It is to be determined at which biaxial strain in the (001) plane the volume per atom of HfNiSiGe (Pm) is 15.15 Å³, with a tolerance of 0.04 Å³. PBEsol calculations in SIESTA are used for this. The runs are limited to -2.4, -1.2, 0, +1.2 and +2.4 %, and no other settings can be calculated.

A first run was made at 0 %, giving 15.33 Å³.

Because stretching a crystal usually gives it more volume, a value that is too high indicates on which side the next setting should lie. The run is therefore made with -2.4 %. It gives 14.93 Å³.

The linear estimate based on the last two runs is about -1.1 %. Since -1.2 % is the nearest available setting, it was chosen, giving 15.13 Å³.

This agrees with the target of 15.15 Å³ within the tolerance. The search is therefore completed, after three runs.